# A target effective hole mass among crystals that contain lithium

We search 9 crystals that contain lithium for an effective hole mass of 0.499 mₑ, within 0.060 mₑ, calculating one candidate after another with PBE+D3(BJ) as implemented in VASP 6.6.1. The band gap of every candidate is already known from earlier calculations. The table below collects these values.

| candidate | structure | band gap (eV) |
|---|---|---|
| LiYI2F2 | R3m | 1.5 |
| LiGeH3O3 | Pna2_1 | 3.5 |
| LiNbSb2O6 | P4mm | 0.6 |
| LiScBr4 | Cmmm | 2.1 |
| Li2MgO2 | P-3m1 | 5.2 |
| LiGaBr4 | Cmmm | 1.1 |
| LiNO3 | R3m | 2.5 |
| Li2As3 | C2/m | 0.5 |
| LiAuICl | Pmm2 | 1.3 |

Among crystals that contain lithium, earlier results indicate that the band gap and the effective hole mass tend to rise together. This is used to guide the choice.

1. Starting with LiGeH3O3, the calculation gives 2.804 mₑ.
2. Since the result is above the target, the next candidate should have a smaller band gap. We pick LiNbSb2O6 (0.6 eV), which gives 1.044 mₑ.
3. Too high, so a smaller band gap is called for. The next choice is Li2As3, at 0.5 eV, and it yields 0.540 mₑ.

It therefore matches the target of 0.499 mₑ, and the search is complete.